The goal is a crystal with a density of states near the Fermi level of 1.06 states/eV per atom, within 0.04 states/eV per atom. The candidates are 14 crystals of space group Imm2 that contain ruthenium. We compute them one after another with r2SCAN in VASP 6.6.1. Before computing these properties, we relaxed each structure with PBE.

For guidance, the known mean atomic mass of each candidate appears below.

| candidate | mean atomic mass (u) |
|---|---|
| CoNiRu | 72.90 |
| CoCuRu | 74.52 |
| TiCoRuSi6 | 41.82 |
| CoIrRu | 117.41 |
| SrRu2PbO6 | 59.30 |
| CoIrRuSi6 | 57.86 |
| CoRhRu | 87.64 |
| BaSrRu2O6 | 52.31 |
| CoPtRuSi6 | 58.18 |
| CoNiRuSi6 | 43.02 |
| BaRu2PbO6 | 64.27 |
| CoPdRuSi6 | 48.33 |
| SrCaRu2O6 | 42.58 |
| Sr2RuS2O2 | 53.20 |

Earlier results for crystals of space group Imm2 that contain ruthenium show that a higher mean atomic mass mostly goes with a higher density of states near the Fermi level. This trend guides the choice of candidates.

The search begins with BaRu2PbO6. Its density of states near the Fermi level is 0.28 states/eV per atom. Since the value is below the target, we try CoIrRu, with a higher mean atomic mass of 117.41 u. This gives 1.04 states/eV per atom. This lies within the tolerance, so this crystal is the one looked for.